Among 10 crystals of two elements, the target is an effective hole mass of 0.7 mₑ to within 0.1 mₑ. Calculations use PBE in VASP 6.6.1 and treat one candidate at a time. Crystal structures were taken from earlier PBEsol relaxations. Earlier calculations already provide the band gap for each candidate. These values are:

```
candidate  structure  band gap (eV)
AlN         wurtzite           4.19
HfO2          Pca2_1           4.37
RuAs4            P-1           0.39
Si7Ge            R3m           0.52
Si4Ge            R3m           0.51
BaF2            Pnma           7.15
Si3N4         P6_3/m           4.31
CsCl       CsCl type           5.35
Si3Ge7          Imm2           0.51
HfO2        fluorite           3.84
```

Among crystals of two elements, a larger band gap has mostly gone with a larger effective hole mass in earlier results, and the search uses this as a guide.

The first candidate is Si7Ge, with an effective hole mass of 0.2 mₑ. Since the value is below the target, the next candidate has a larger band gap: HfO2 (fluorite) at 3.84 eV, giving 0.7 mₑ. This value matches the target of 0.7 mₑ within the tolerance, so the search ends with this crystal.